Calculations with PBE+U in VASP are used to find, among 13 crystals that contain palladium, one whose formation energy equals -1.564 eV/atom within 0.080 eV/atom. One candidate is calculated at a time. Each candidate's volume per atom has already been calculated. The values are given in the table below.

```
candidate,volume per atom (Å³)
KGdPdO3 (C2/m),15.7
Eu3Pd3Bi4 (I-43d),27.8
Eu2Ga10Pd (I4/mmm),20.5
K2Mn3PdO6 (R-3m),17.6
Eu3BePd8 (P6_3/mmc),19.1
Li6V2PdF18 (C2),11.4
LiMnPdF6 (P4_2nm),12.5
Li2FePdF7 (Imma),13.1
Gd3Pd2SiAs2 (Cmcm),21.1
MnPdO3 (Pmma),11.6
Eu3Ag8Pd12P6 (Fm-3m),17.7
Gd2In16Pd4Pt3 (Cmmm),22.6
Gd6Zn4Pd13 (Im-3m),19.2
```

In earlier results for crystals that contain palladium, the formation energy was mostly higher when the volume per atom was larger. This tendency is used to select among the candidates.

Calculated first, Eu3BePd8 has a formation energy of -0.537 eV/atom. To bring the result down, a crystal with a smaller volume per atom is chosen, namely Li2FePdF7 at 13.1 Å³, and it yields -2.428 eV/atom. A straight line through the last two results puts the target at a volume per atom of about 15.8 Å³. Of the remaining candidates, KGdPdO3 comes nearest (15.7 Å³) and gives -2.311 eV/atom. This result is too low. A crystal with a larger volume per atom is therefore next. This is Eu3Ag8Pd12P6, with a volume per atom of 17.7 Å³. It gives -0.350 eV/atom. A linear estimate from the last two results places the target near a volume per atom of 16.5 Å³. The closest remaining candidate is K2Mn3PdO6, at 17.6 Å³, which yields -1.551 eV/atom. This crystal is the one that was sought, and the search ends here.